Choosing the strain along [111] under uniaxial stress that gives GaAs (zinc blende) a wanted volume per atom

At which strain along [111] under uniaxial stress does the volume per atom of GaAs (zinc blende) come to 23.29 Å³, within 0.03 Å³? This is answered with calculations in VASP 6.6.1, using PBE. The available settings are limited to -4.5, -3, -1.5 and 0 %.

At 0 %, the first run gives 23.73 Å³. The last value was too high. It is known that stretching a crystal usually gives it more volume. We therefore try -1.5 %. With this setting the result is 23.51 Å³. A linear estimate from the last two runs puts the target near -3.0 %. The closest setting that can be used is -3 %. The run there gives 23.30 Å³. That meets the target of 23.29 Å³. No further runs are needed.